### Reaching a target Debye temperature in OsSi (CsCl type) by varying the share of Os replaced by Ru

The question: at which share of Os replaced by Ru does the Debye temperature of OsSi (CsCl type) reach 518.36 K, within 4.00 K? Calculations with PET-OMAD-S in UPET 0.3.1 answer it. Only the settings 0, 25, 50, 75 and 100 % are open to us.

The starting point is 0 %. There the value is 437.54 K. The search starts at the edge of the range of settings. That first value is already too low. So every remaining candidate lies on one side. Next comes 25 %. The result is 450.41 K. The last step went the right way but not far enough. So the next run is at 50 %, further on. It gives 466.15 K. The value moved toward the target but did not reach it. We continue to 75 %, which gives 489.51 K. The last step helped but fell short. Going on to 100 % gives 520.15 K. The target was 518.36 K. This result lies within the tolerance, so we stop after five runs.

Here is the full list of runs, in the order in which they were made.

| share replaced (%) | elastic Debye temperature (K) |
|---|---|
| 0 | 437.54 |
| 25 | 450.41 |
| 50 | 466.15 |
| 75 | 489.51 |
| 100 | 520.15 |